For BiSbO4 (Cmmm), the pressure is sought at which the minimum direct gap comes to 1.921 eV, within 0.008 eV. Each run is a calculation with PBE in Quantum ESPRESSO. The set of settings at which calculations were possible is limited to 0, 4, 8 and 12 GPa.

At 0 GPa, the initial run yields 1.810 eV.
A value that is too low at an extreme setting leaves only one direction open. Accordingly, 8 GPa was examined next, and it gave 1.923 eV.
This lies within the tolerance around the target of 1.921 eV, and the search ends after two runs.
An interpolation between the runs places the exact value of 1.921 eV at approximately 7.86 GPa.